Finding the biaxial strain in the (001) plane that gives Na2GeO3 (Cmc2_1) the wanted minimum direct gap

The aim is to locate the biaxial strain in the (001) plane for which Na2GeO3 (Cmc2_1) has a minimum direct gap of 5.03 eV, accurate to 0.01 eV, and GPAW calculations at the HSE06@PBE level serve this purpose. The structures had been optimised beforehand with PBEsol, a different method from that of the present calculations. It should be kept in mind that the available settings are limited to 0, +0.75, +1.5 and +2.25 %.

At 0 %, the initial calculation yields 5.06 eV. A value that is too high at the very end of the range leaves only the settings on one side to be tried, and the search accordingly moved to +1.5 %, where the result was 4.99 eV. On a linear estimate the target lies at about +0.64 %, and at +0.75 %, the nearest setting available, one obtains 5.03 eV. This value is within the tolerance of the target, so no further runs were needed, and the search was complete after three runs.